The task here is to find the biaxial strain in the (0001) plane at which Cd2FeBr5Cl (P3m1) has a mean nearest-neighbour distance of 2.726 Å, allowing 0.001 Å either way. The calculations use rVV10 in the unnamed plane-wave code. The settings at which I am able to carry out runs are -2.25, -1.5, -0.75 and 0 %.

My first run is at −2.25 %. The result is 2.720 Å. My result is too low at this point. Since stretching a crystal usually moves its atoms apart, the next setting should be −0.75 %. It gives 2.732 Å. Fitting a straight line through the two latest runs, I estimate −1.50 %. At −1.5 %, the closest setting available, the value is 2.726 Å. That is close enough to the target of 2.726 Å, and I stop after three runs.